For TiRh (P4/mmm), the strain along [001] under uniaxial stress is sought that gives a transverse strain of -0.84 % to within 0.10 %. Each setting is evaluated with LDA in Quantum ESPRESSO. Runs can be carried out at -3, -1.5, +1.5 and +3 %, and at no other settings.

Starting at -1.5 %, the calculation returns 0.62 %. As the result is too high and a crystal that is stretched in one direction usually shrinks across it, the search moves to +3 %. That run gives -1.13 %. The runs at -1.5 % and +3 % fall on either side of the target. A run at +1.5 %, between them, gives -0.57 %. The target -0.84 % falls between the results for +1.5 % and +3 %, which are adjacent settings. Both miss the tolerance. Closest: +1.5 %, at -0.57 %. A straight line between the two results crosses the target near +2.2 %.